Searching among crystals that contain copper for a target transverse speed of sound

Which of the 8 crystals that contain copper reaches a transverse speed of sound of 3.0 km/s, within 0.1 km/s? The candidates are calculated in turn with LDA, using SIESTA 5.4.2. For each candidate, the volume per atom has already been calculated. These values are collected in the following table.

| candidate | structure | volume per atom (Å³) |
|---|---|---|
| In3CuP2Te2 | P-4m2 | 26.97 |
| Al2CoCu | Heusler | 11.69 |
| Mg3CuO4 | Pm-3m | 9.04 |
| Li2CuSb | F-43m | 14.87 |
| Li2CuPb | F-43m | 15.57 |
| Cu2BrCl | P-4m2 | 19.63 |
| CuPdO2 | R-3m | 10.59 |
| HfCu | CsCl type | 15.62 |

Among crystals that contain copper, a larger volume per atom has mostly been found together with a lower transverse speed of sound in earlier results. The search makes use of this. For HfCu, taken first, the result is 1.7 km/s. The value is below the target, which points to a smaller volume per atom. Accordingly, Mg3CuO4 (volume per atom 9.04 Å³) is calculated and gives 5.2 km/s. A straight line through the last two results puts the target at a volume per atom of about 13.18 Å³. Of the remaining candidates, Al2CoCu comes nearest (11.69 Å³), and it gives 3.4 km/s. Too high. We move to a larger volume per atom and take Li2CuSb, whose volume per atom is 14.87 Å³. The result is 2.8 km/s. The rule guiding the search and the values computed so far both point to a volume per atom from 11.69 Å³ to 14.87 Å³. Every candidate not yet tried lies outside this interval. The search therefore ends after four runs, with Li2CuSb closest at 2.8 km/s.